## Determination of the share of K replaced by Na that yields a prescribed density in K3Au3Sb2 (R-3m)

Calculations with PET-MAD-S 1.6 in UPET are used to find the share of K replaced by Na for which K3Au3Sb2 (R-3m) attains a density of 6.48 g/cm³, to within 0.05 g/cm³. The settings considered here are restricted to 0, 33.3, 66.7 and 100 %.

An initial run is made at 33.3 % and results in 6.61 g/cm³. The value is too high. To determine which way the setting should be changed, a further run is performed at 66.7 %, which gives 6.85 g/cm³. A straight line through the last two runs reaches the target at about 15 %. The nearest available setting, 0 %, gives 6.46 g/cm³. This lies within the tolerance, and the search was concluded after three runs.